**Which share of S replaced by Te gives LaSO (Cmce) the wanted lattice parameter c**

The target was a lattice parameter c of 6.1489 Å for LaSO (Cmce), within 0.0100 Å, reached by varying the share of S replaced by Te. The calculations used MACE-MPA-0 in MACE 0.3.16. Runs were possible only at 0, 25, 50, 75 and 100 %.

The first run, at 100 %, gave 6.2015 Å. Since the opening run sat at the edge of the available settings and came out too high, only one direction was left to search. 50 % followed and returned 6.0841 Å. A straight line through the two latest runs gave about 78 % for the target, so the next run was at 75 %, the closest available. It gave 6.1524 Å. As this lay within the tolerance, the search stopped here, having used three runs.

All runs described above are listed below in the order in which they were made.

```
share replaced (%)   c (Å)
100                 6.2015
50                  6.0841
75                  6.1524
```